Using HSE06@PBE in GPAW, we search for the strain along [001] under uniaxial stress at which the band gap of BaLiAgGeSe4 (I-4) equals 1.513 eV within 0.004 eV. Before these calculations, all structures were relaxed with PBEsol. In this exercise, calculations are limited to 0, +1, +2 and +3 %.

We start at +2 % and get 1.538 eV. The value lies above the target, and one run alone does not show the direction. So we also calculate at +1 % and get 1.511 eV.

The result is within the tolerance, and the search is finished after two runs. By interpolation, the setting for exactly 1.513 eV is about +1.07 %.